### Finding the pressure that gives CaZn2Sb2 (P-3m1) a chosen lattice parameter c

For CaZn2Sb2 (P-3m1), we search for the pressure that brings the lattice parameter c to 7.153 Å, allowing a deviation of 0.020 Å. All runs use PET-MAD-S 1.6 in UPET. Only the following settings are available for runs: 0, 1.5, 3 and 6 GPa.

A first calculation at 3 GPa yields 7.282 Å. Here pressure usually shortens the lattice parameters. With the value so far too high, that places the next run at 6 GPa, and the result there is 7.149 Å. This is within the tolerance, so 6 GPa is our answer, with a value of 7.149 Å after two runs.